### Search among crystals of three elements for a given effective electron mass

Target: an effective electron mass of 0.28 mₑ, within 0.02 mₑ, among 9 crystals of three elements. Candidates are run one by one with PBE in the unnamed plane-wave code. Earlier calculations give the following minimum direct gap for the candidates.

| candidate | structure | minimum direct gap (eV) |
|---|---|---|
| ZnCdSe2 | P3m1 | 0.609 |
| Sc4GaN5 | C2/m | 1.302 |
| Ge3Sn3N8 | R-3m | 0.251 |
| Al2CS | R3m | 1.824 |
| ScInO3 | R3c | 2.722 |
| YInN2 | P4/nmm | 0.820 |
| ZrSi3C4 | P3m1 | 0.908 |
| Tl2SnCl6 | Fm-3m | 2.453 |
| Zr3Ge3N8 | R3 | 1.299 |

The choice is guided by earlier results for crystals of three elements: where the minimum direct gap is larger, the effective electron mass is mostly larger as well.

Ge3Sn3N8 is run first and yields 0.10 mₑ. To bring the value up, YInN2 follows, whose minimum direct gap of 0.820 eV is larger. Result: 0.29 mₑ. This crystal is the one looked for, found after two runs.